At what share of Cl replaced by Br does MnCdCl4 (single layer) reach an ionisation energy of 6.270 eV, to within 0.010 eV? I run PBEsol calculations in Quantum ESPRESSO to answer that. I can run the calculations at 0, 50, 75 and 100 % and at no other settings.

Starting at 75 %, I get a value of 6.043 eV.

That falls short of the target, but one run alone does not show which way to go. At 0 % I get 6.275 eV.

That result is close enough to 6.270 eV, and the search ends after two runs.

By interpolation between the runs, the value would be exactly 6.270 eV at about 1.6 %.